Crystals that contain sulfur: a search by density

Among 14 crystals that contain sulfur, we want one whose density comes to 5.067 g/cm³, within 0.100 g/cm³. The calculations use PBEsol in Quantum ESPRESSO, one candidate at a time.

Here is the mean atomic mass of each candidate, which is already known:

```
candidate     structure  mean atomic mass (u)
NbCu3Se2S2         Cmm2                 63.20
ZnAlSbS             R3m                 61.55
MgS              P6_3mc                 28.18
Mg2Hg2SeS3         P3m1                 78.12
Hg5Se2S3            R3m                125.71
Zn4SeS3              Pm                 54.58
Ga2CdS4             I-4                 54.30
Ca2SeS            P-6m2                 47.80
Li2ZnSnS4         I-42m                 40.78
Zr2HfTiS6O2          C2                 52.76
BaSO3            P2_1/m                 43.48
Ba2Cu2CS          P-6m2                 74.30
MgZn2CdSe2S2         P2                 61.19
YCuSO               R3m                 50.13
```

Here is a helpful pattern from earlier results: among crystals that contain sulfur, the mean atomic mass and the density mostly rise together. So we let the mean atomic mass guide our choice.

We start with Ba2Cu2CS. Its density comes out as 6.205 g/cm³.

To bring the value down, we go to a crystal with a lower mean atomic mass: Zn4SeS3, at 54.58 u. This gives 4.545 g/cm³.

Following a straight line through the two latest results, we want a mean atomic mass near 60.78 u. MgZn2CdSe2S2, with 61.19 u, is the closest one left. It gives 4.435 g/cm³.

The value for MgZn2CdSe2S2 went the wrong way, even though its mean atomic mass suggested otherwise. So the mean atomic mass is not all that counts, and we continue. Since the result is too low, the next candidate should have a higher mean atomic mass. We take NbCu3Se2S2 (63.20 u) and get 5.049 g/cm³.

This crystal matches the target of 5.067 g/cm³, so we are done after four runs.